**A target lattice parameter a among crystals with the zinc-blende structure**

Among 11 crystals with the zinc-blende structure, we look for a lattice parameter a of 5.94 Å with a tolerance of 0.08 Å. The lattice parameter a of each candidate is calculated with PBE0 in VASP 6.6.1, one at a time. The mean atomic mass is known for all candidates and is given below.

| candidate | mean atomic mass (u) |
|---|---|
| CdS | 72 |
| SnSe | 99 |
| BeTe | 68 |
| HgS | 116 |
| MgO | 20 |
| HfN | 96 |
| HgTe | 164 |
| CdTe | 120 |
| BN | 12 |
| InAs | 95 |
| GaGe | 71 |

To decide which candidate to try, we use what is known about crystals with the zinc-blende structure. Earlier results show that those with a higher mean atomic mass mostly have a larger lattice parameter a. The first candidate is BN. Its lattice parameter a comes out as 3.60 Å. Too low. Following the rule of thumb, we pick CdTe, with a higher mean atomic mass of 120 u. The result is 6.56 Å. From the last two results, a straight line points to a mean atomic mass near 97 u. HfN is nearest among those left, with 96 u, and gives 4.87 Å. Linear estimate: a mean atomic mass of about 111 u. Nearest candidate left: HgS, with 116 u. Result: 5.93 Å. The value is within the tolerance. This crystal is therefore the one sought, and the search ends after four runs.